Among 11 point defects in crystals that contain tantalum, we look for one whose change in volume per atom is -1.76 %, to within 0.30 %. Each candidate is calculated in turn with PBEsol, using CP2K 2026.2.

We begin from the distance to the site's neighbours of the candidates, available from earlier calculations and listed below.

| candidate | crystal structure | defect | mean distance to neighbours (Å) |
|---|---|---|---|
| TaC | rock salt | Na-doped, cell of 54 atoms | 2.2850 |
| TaW2MoN4 | Amm2 | 25% C | 2.1882 |
| TaNbSb2 | Imm2 | 11.1% W | 2.7814 |
| TaNb3As2P2 | Pmm2 | 25% S | 2.5412 |
| TaCo2Rh | P4/mmm | 25% Ni | 2.5616 |
| TaNb2P3 | C2 | 25% Mo | 2.5018 |
| RbLiTa2O6 | Pmm2 | 8.33% F | 2.2428 |
| TaNb2N3 | P2_1/m | 16.7% F | 2.4702 |
| Ta2Nb2CN3 | Cm | 25% Bi | 2.4349 |
| Ta2O5 | Cmmm | 20% N | 2.0652 |
| TaMoC2 | P-6m2 | 25% Nb | 2.2599 |

Within point defects in crystals that contain tantalum, earlier results show a larger distance to the site's neighbours mostly paired with a smaller change in volume per atom, and this is what guides the choice here. We begin with TaMoC2 with 25% Nb and obtain 0.10 %. The result lies above the target. We therefore turn to a crystal with a larger distance to the site's neighbours, namely Ta2Nb2CN3 with 25% Bi (2.4349 Å), and obtain 6.66 %. Contrary to the rule of thumb, Ta2Nb2CN3 with 25% Bi lies further from the target. Evidently the distance to the site's neighbours is not the whole story, and we continue. Since the value is too high, the next candidate is TaCo2Rh with 25% Ni, with a larger distance to the site's neighbours of 2.5616 Å. Its result is -1.65 %. This crystal is therefore the one we were looking for.